This section finds the biaxial strain in the (001) plane at which CsPbBr3 (cubic perovskite) has a minimum direct gap of 1.209 eV, within 0.009 eV. The runs use LDA in Quantum ESPRESSO. The calculations cover only the settings -0.75, 0, +0.75 and +1.5 %.

The first setting is 0 %. It gives 1.174 eV. This lies below the target. To find the direction, a second run is made at +0.75 %. The result is 1.209 eV. This result, 1.209 eV at +0.75 %, meets the target of 1.209 eV. The search needed two runs.